The task is to find the biaxial strain in the (0001) plane for which the volume per atom of ScInN2 (R-3m) equals 11.650 Å³, allowing 0.030 Å³. Runs are done with PET-OMAD-S in UPET. The available settings are -2, -1, 0, +1 and +2 %. No runs are possible between or beyond them.

Run 1, at 0 %, gives 11.838 Å³. −1 % next, because the value is too high and stretching a crystal usually gives it more volume. Result: 11.671 Å³. Inside the tolerance, so search finished. Total: two runs.